The runs below search for the strain along [0001] under uniaxial stress that gives AlIn2P3 (P3m1) a band gap of 0.721 eV, allowing 0.010 eV either way. They were done with LDA in Quantum ESPRESSO. Structural relaxation was done beforehand with PBE, and the values here were calculated on those structures. The data set contains runs for -1.6, -0.8, 0, +0.8 and +1.6 %, and for no other settings.

The first run, at 0 %, gives 0.840 eV. That is too high, but one result alone does not tell which way to move. So the next run is at -0.8 %, which gives 0.891 eV.

The last two runs define a straight line that meets the target at about +1.87 %. The nearest setting available is +1.6 %, where the calculation gives 0.720 eV. The result is within the tolerance, so the search stops here.